# Tuning the density of Ta5Ge3 (I4/mcm) by biaxial strain in the (001) plane

The aim is to find the biaxial strain in the (001) plane at which the density of Ta5Ge3 (I4/mcm) reaches 13.693 g/cm³, within 0.030 g/cm³. This is determined by calculations with PET-MAD-S 1.6 in UPET. No settings other than 0, +1.2, +2.4 and +3.6 % are accessible to calculation.

At 0 %, the first run yields 14.111 g/cm³.

At this stage the result was too high. It is known that stretching a crystal usually lowers its density. Accordingly, the search moved to +1.2 %, where the calculated value was 13.898 g/cm³.

A linear estimate from the last two runs places the target near +2.4 %. The closest available setting is +2.4 %, which gives 13.681 g/cm³.

As this is within the tolerance of the target value, no further runs were made. The search required three runs.